The task: among 9 crystals that contain zirconium, find a crystal with an elastic constant C11 of 188.25 GPa, within 10.00 GPa. SevenNet with SevenNet-l3i5 calculates one candidate after another. Earlier calculations provide the following values of the mean nearest-neighbour distance for the candidates.

| candidate | mean nearest-neighbour distance (Å) |
|---|---|
| ZrMoSe8 (P422) | 2.5747 |
| ZrTiZn2O6 (R3) | 1.9830 |
| CaZrO3 (P4mm) | 2.1072 |
| ZrW3C4 (R-3m) | 2.2069 |
| ZrHf2NbN4 (I-4m2) | 2.2318 |
| ZrW2Si2 (I4/mmm) | 2.5699 |
| Zr4SeS7 (R3m) | 2.5925 |
| SrZrI2 (P-3m1) | 3.1489 |
| Zr2Hf3NO4 (R3m) | 2.2380 |

To choose among the candidates, the search uses what earlier results show for crystals that contain zirconium, namely that a larger mean nearest-neighbour distance mostly comes with a lower elastic constant C11. We begin with ZrW3C4 and obtain 387.74 GPa. The result lies above the target. We therefore turn to Zr4SeS7, whose mean nearest-neighbour distance of 2.5925 Å is larger, and obtain 67.73 GPa. A linear estimate gives a mean nearest-neighbour distance of about 2.4473 Å. ZrW2Si2 comes nearest among the remaining candidates, with 2.5699 Å, and its result is 193.47 GPa. With 193.47 GPa, ZrW2Si2 meets the target of 188.25 GPa, and the search ends after three runs.